## Finding the share of Se replaced by S that gives Ge2SnTeSe2 (P3m1) its target volume per atom

We want the share of Se replaced by S at which the volume per atom of Ge2SnTeSe2 (P3m1) comes to 25.8 Å³, give or take 0.1 Å³. Calculations with PBE in VASP should tell us. Keep in mind that the calculations can only be done at 0, 33.3, 66.7, 83.3 and 100 %.

We start at 0 % and get 26.9 Å³. Too high at the very first setting, which was already at the edge of the range. So the search can only continue on one side, and 33.3 % is the next stop. It returns 26.4 Å³. The straight line through the two most recent runs hits the target around 73 %. At 66.7 %, the nearest available setting, we get 25.8 Å³. Close enough to the target of 25.8 Å³, so we are done after three runs.